## Which pressure brings GaAs (wurtzite) to the target maximum zone-centre phonon frequency without LO shift?

We want the pressure that brings the maximum zone-centre phonon frequency without LO shift of GaAs (wurtzite) to 219.97 cm⁻¹, allowing 0.50 cm⁻¹ either way. Calculations with SevenNet-l3i5 in SevenNet settle this. The workflow supports runs at 0, 0.5, 1 and 2 GPa and at no other settings.

The first run, at 0 GPa, gives 217.57 cm⁻¹. A first run at the outermost setting gave a value that was too low. The only way to go from there is toward the other end, so we tried 1 GPa next and got 222.44 cm⁻¹. From a straight line through the two latest points, the target should lie near 0.49 GPa. At 0.5 GPa, the nearest available setting, we get 219.99 cm⁻¹. That falls within the tolerance, which finishes the search after three runs.